The aim here is to find the pressure at which LiO (P6_3/mmc) has a minimum direct gap of 4.49 eV, within 0.01 eV. The minimum direct gap was calculated with HSEsol in VASP. Before these calculations, the structures were relaxed with a different method, PBEsol. Only the settings 0, 1.5, 3, 4.5 and 6 GPa are accessible in these calculations.

At 3 GPa, the first calculation yields 4.43 eV. Because the value is too low and one run gives no direction, we made a second run at 6 GPa. This yields 4.49 eV. This value is close enough to the target of 4.49 eV, and no further runs are needed.